Which of 9 phosphorus-doped crystals has a substitution energy of 6.11 eV, within 0.30 eV? Candidates are run in turn with r2SCAN in the unnamed plane-wave code. The change in volume per atom of each candidate is known from earlier calculations and is listed below.

| candidate | crystal structure | defect | change in volume (%) |
|---|---|---|---|
| TiFe4Si3 | P4/mmm | P-doped, cell of 32 atoms | −0.17 |
| KCSN | Pbcm | P-doped, cell of 32 atoms | 4.40 |
| La6Bi3SbAs2 | C2/m | P-doped, cell of 36 atoms | −1.32 |
| Sr3V2O8 | R-3m | P-doped, cell of 52 atoms | 3.84 |
| NbSi3C4 | P3m1 | P-doped, cell of 32 atoms | 2.46 |
| PbS | rock salt | P-doped, cell of 32 atoms | −0.81 |
| BaWO4 | I4_1/a | P-doped, cell of 24 atoms | 5.02 |
| Si3Ge2C | Cm | P-doped, cell of 36 atoms | 3.16 |
| Ge2SnTe2Se | Cm | P-doped, cell of 24 atoms | −4.21 |

Among phosphorus-doped crystals, a larger change in volume per atom has mostly gone with a higher substitution energy in earlier results, and the search uses this to choose the next candidate.

First candidate: P-doped La6Bi3SbAs2. Calculated substitution energy: −0.66 eV.

Below target. The next candidate, P-doped BaWO4, has a larger change in volume per atom of 5.02 % and returns 6.11 eV.

This crystal meets the target, and no further candidates need to be checked.